**On the biaxial strain in the (0001) plane required for a prescribed strain normal to the plane of AlGaBiSb (P3m1)**

The aim is to identify the biaxial strain in the (0001) plane for which AlGaBiSb (P3m1) exhibits a strain normal to the plane of -0.337 % within 0.070 %. The calculations employ WC as implemented in GPAW. The set of settings at which runs were possible comprises -1.5, -0.75, +0.75 and +1.5 % and no others.

The first run, at -0.75 %, gives 0.351 %. The value obtained so far is too high. Since a crystal that is stretched in a plane usually gets thinner across it, the next run used +1.5 %, which gave -0.684 %. A linear estimate based on the last two runs places the target near +0.75 %. The closest available setting is +0.75 %, which yields -0.341 %. This falls within the tolerance, and the search is accordingly concluded.